TaNb3N4 (Imm2): setting the in-plane stress with the biaxial strain in the (001) plane

At what biaxial strain in the (001) plane does the in-plane stress of TaNb3N4 (Imm2) come to 15.23 GPa, within 2.00 GPa? Calculations with MACE-MPA-0 in MACE answer this. The available settings are limited to -2.4, -1.2, +1.2 and +2.4 %.

Starting at -2.4 %, the result is -16.57 GPa. Our current value is too low, and more stretching needs more tensile stress. The search therefore moves to -1.2 %, which gives -8.07 GPa. From a straight line through the previous two runs, the estimate is about +2.1 %. The next run is at +2.4 %, as near to it as we can get, giving 15.01 GPa. The result falls within the tolerance, so the search is finished after three runs.